We determine the biaxial strain in the (0001) plane at which the in-plane stress of SiC (R3m) reaches 10.0 GPa within 1.0 GPa, using EDIP calculations in LAMMPS. Calculations are available only at the following settings: -2, -1, +1 and +2 %.

The search starts at −2 %, giving −10.8 GPa. The result so far is too low. Given that more stretching needs more tensile stress, +1 % is chosen next and yields 4.9 GPa. The linear estimate is +2.0 %. The nearest setting, +2 %, is calculated next and gives 9.6 GPa. The target of 10.0 GPa is thus reached within tolerance after three runs.